For La2WO6 (P2_12_12_1), we search for the strain along [010] under uniaxial stress at which the volume per atom equals 14.809 Å³ within 0.009 Å³. All runs use r2SCAN in VASP. Only -1, 0, +1 and +2 % are available as settings for the runs.

We begin with 0 %. The result is 14.869 Å³.

The current result is too high. We use the fact that stretching a crystal usually gives it more volume and choose -1 % as the next setting. This run gives 14.810 Å³.

We accept this result, since it falls within the tolerance around the target 14.809 Å³. The search ends after two runs.